Among 8 crystals that contain antimony, a crystal with an elastic constant C11 of 101.8 GPa is sought, with a tolerance of 7.0 GPa. Each candidate is calculated in turn, using PBE in VASP. For each candidate, the volume per atom is available from earlier calculations. The table that follows gives these values.

| candidate | structure | volume per atom (Å³) |
|---|---|---|
| In5Sb4As | I-4m2 | 35.11 |
| Al3Sb2As | P-4m2 | 27.91 |
| In4SbP3 | P-43m | 28.80 |
| BaCd2Sb2 | P-3m1 | 33.52 |
| Ca3SbN | Pm-3m | 23.15 |
| InAlSb2 | R3m | 33.22 |
| K2NbSbO6 | Fm-3m | 12.99 |
| Ni3Sb | Cu3Au type | 13.03 |

Within crystals that contain antimony, earlier results show a trend. Those whose volume per atom is larger mostly have an elastic constant C11 that is lower. This trend guides which candidate is taken next.

The first candidate, Ni3Sb, gives 240.6 GPa.

The result is above the target. The next candidate, Ca3SbN, has a larger volume per atom of 23.15 Å³ and gives 122.4 GPa.

Since the result lies above the target, a crystal with a larger volume per atom is taken next: Al3Sb2As, at 27.91 Å³, which gives 102.5 GPa.

The result meets the target of 101.8 GPa within the tolerance. This crystal is the one sought, and the search ends after three runs.